Screening films with (001) faces for a given ionisation energy

The aim is to find which of 13 films with (001) faces has an ionisation energy of 6.145 eV, within 0.100 eV. The ionisation energy is calculated for one candidate at a time with PBE0@PBE in GPAW. The crystal structures had been relaxed with PBEsol before these calculations. From earlier calculations, the band gap of each candidate is known. The values are given in the following table.

```
candidate      crystal structure                     film  band gap (eV)
Li3AgHN(001)                   –  10 Å, Ag at the surface           2.79
CsReN2F2(001)               C2/c                   12.2 Å           3.19
Li2CO3(001)                 C2/c                    8.4 Å           7.49
SiO2(001)               P4_32_12                    4.6 Å           4.39
MgGeO3(001)                 C2/c                   10.2 Å           5.18
Al2Ge2O7(001)               C2/c                    4.6 Å           5.87
KAgSiO3(001)                C2/c                    7.5 Å           4.60
SnO2(001)                      –   8 Å, Sn at the surface           2.87
BaSeS3(001)               P2_1/m                    6.8 Å           2.97
SrF2(001)                   Pnma                    7.4 Å           9.04
NbNO(001)                 P2_1/c                    5.1 Å           3.76
AlN(001)               rock salt                    4.0 Å           4.82
LaSbO4(001)                 Pbcn                    7.7 Å           4.65
```

The choice was guided by earlier results for films with (001) faces, in which a larger band gap mostly comes with a higher ionisation energy.

The search begins with SrF2(001), which gives 9.718 eV.

The result is too high, so a crystal with a smaller band gap is chosen next: CsReN2F2(001), with 3.19 eV. It gives 6.083 eV.

This is the crystal being searched for, and the search ends after two runs.